Locating a target bulk modulus within a set of crystals that contain zirconium

We sought which of 9 crystals that contain zirconium has a bulk modulus of 143.25 GPa, within 4.00 GPa, calculating the bulk modulus one candidate at a time with PET-OMat-S in UPET. Table entries below give the formation energy of each candidate as known from earlier calculations.

| candidate | formation energy (eV/atom) |
|---|---|
| ZrCrN2 (P4/mmm) | -1.06 |
| ZrHf3N2 (Amm2) | -1.30 |
| Zr2Ni4PdIrSi8 (Pm) | -0.50 |
| ZrHfN2 (P2/m) | -1.82 |
| ZrNiPt2Ge4 (Pm) | -0.41 |
| ZrMo2CN2 (I4/mmm) | -0.47 |
| ZrTaCoSi2 (I-4m2) | -0.48 |
| Zr4Ta2NiGe2 (Amm2) | -0.41 |
| ZrRu (CsCl type) | -0.65 |

Among crystals that contain zirconium, a higher formation energy has mostly gone with a lower bulk modulus in earlier results, and the choice of candidates is guided by this.

We began with ZrHfN2, whose bulk modulus comes out as 244.01 GPa.

Being too high, this led us to a candidate with a higher formation energy, namely ZrRu (-0.65 eV/atom), for which the calculation gives 180.39 GPa.

As the result is too high, ZrNiPt2Ge4 was taken next because of its higher formation energy, -0.41 eV/atom, and it gives 119.87 GPa.

On a linear estimate from the two most recent results, the target corresponds to a formation energy near -0.50 eV/atom. The closest remaining candidate is Zr2Ni4PdIrSi8, at -0.50 eV/atom. Its result is 144.75 GPa.

This matches the target of 143.25 GPa within the tolerance, so this crystal is the one in question.